At which strain along [110] under uniaxial stress does Cu2ZnSnSe4 (I-4) reach a transverse strain of -0.32 %, within 0.06 %? We determine this by PBEsol calculations with VASP. The runs can only be carried out at the following settings: -2, -1, +1 and +2 %.

We begin with +2 %, which yields -0.64 %.

Known from physics: a crystal that is stretched in one direction usually shrinks across it. With the current value too low, the search moves to +1 % and obtains -0.32 %. Since this value is within the tolerance, we stop here, after two runs.